## Searching films that contain oxygen for a target ionisation energy

Among 10 films that contain oxygen, one with an ionisation energy of 4.9 eV, within 0.1 eV, was searched for by calculating candidates one by one with LDA in CP2K 2026.2.

Values of the mean nearest-neighbour distance from earlier calculations are available for all candidates and are collected in the table below.

<table>
<tr><th>candidate</th><th>crystal structure</th><th>film</th><th>mean nearest-neighbour distance (Å)</th></tr>
<tr><td>Al5GaO9(0001)</td><td>–</td><td>13 Å, Ga at the surface</td><td>1.83</td></tr>
<tr><td>CaSnO3(10-11)</td><td>R-3</td><td>4.5 Å</td><td>2.10</td></tr>
<tr><td>KScO2(11-20)</td><td>R-3m</td><td>9.6 Å</td><td>2.16</td></tr>
<tr><td>AlCoO3(0001)</td><td>R-3</td><td>8.6 Å</td><td>1.80</td></tr>
<tr><td>ZrO2(100)</td><td>P4_2/nmc</td><td>3.6 Å</td><td>1.97</td></tr>
<tr><td>MgGe3SnO8(100)</td><td>–</td><td>10 Å, Sn at the surface</td><td>1.89</td></tr>
<tr><td>TiO2(100)</td><td>Pbcn</td><td>6.8 Å</td><td>1.82</td></tr>
<tr><td>BSbO4(100)</td><td>I-4</td><td>4.8 Å</td><td>1.50</td></tr>
<tr><td>Al2Ge2O7(001)</td><td>C2/c</td><td>4.6 Å</td><td>1.68</td></tr>
<tr><td>TiSiO4(100)</td><td>Cmmm</td><td>12.5 Å</td><td>1.77</td></tr>
</table>

For films that contain oxygen, earlier results indicate that the ionisation energy is mostly lower where the mean nearest-neighbour distance is larger. This served as a guide in the search. With Al5GaO9(0001) as the first candidate, the ionisation energy is 6.8 eV. Next, KScO2(11-20) was chosen for its larger mean nearest-neighbour distance of 2.16 Å, since the previous value was too high. It yields 4.1 eV. Assuming a linear relation between the last two points, the target corresponds to a mean nearest-neighbour distance of roughly 2.06 Å. Among the candidates left, CaSnO3(10-11) is closest at 2.10 Å, and it yields 4.9 eV. Since its value matches the target of 4.9 eV within the tolerance, this crystal is the one that was looked for.